Which of 11 crystals of space group R3m has a minimum direct gap of 0.883 eV, within 0.100 eV? The minimum direct gap is calculated with PBE in CP2K, one candidate at a time. For each candidate, the mean nearest-neighbour distance is already known from previous calculations:

```
candidate    mean nearest-neighbour distance (Å)
Zr2Co2BiSb                                 2.635
Si4Ge3Sn                                   2.431
CdZnS2                                     2.416
GaAlAs2                                    2.490
GeSnSeS                                    2.744
ScAgO2                                     2.131
ScBN2                                      1.710
Al2Ga2InAs5                                2.509
HfSnPb2O6                                  2.136
TaGaC2                                     2.023
AgNO3                                      1.558
```

For crystals of space group R3m, previous results suggest a simple guide: where the mean nearest-neighbour distance is larger, the minimum direct gap is mostly smaller. The candidates are picked with this in mind. The search starts with HfSnPb2O6, which gives 2.913 eV. Since the result lies above the target, we turn to a crystal with a larger mean nearest-neighbour distance. This is GeSnSeS, at 2.744 Å, and it gives 0.333 eV. Joining the last two results by a straight line, the target falls at a mean nearest-neighbour distance of roughly 2.614 Å. Among those left, Zr2Co2BiSb with 2.635 Å is nearest, and its result is 1.004 eV. The search stops here without a result. Applied to the results so far, the rule used in this search narrows the mean nearest-neighbour distance of the wanted crystal to the interval from 2.635 Å to 2.744 Å. No untried candidate lies in that interval. The closest computed value is 1.004 eV, which is that of Zr2Co2BiSb.